Search for the strain along [001] under uniaxial stress that gives SrAl4 (I4/mmm) the wanted transverse strain

The aim is to find the strain along [001] under uniaxial stress at which SrAl4 (I4/mmm) has a transverse strain of -0.436 % (within 0.100 %), using PET-MAD-S 1.6 calculations carried out with UPET 0.3.1. At -3, -1.5, +1.5 and +3 %, and at no other setting, runs could be performed.

The search begins at -3 %, where the result is 1.011 %.

The value obtained so far is too high. Since a crystal that is stretched in one direction usually shrinks across it, the next run uses +1.5 %, which gives -0.457 %. This lies within the tolerance, so the search ends here.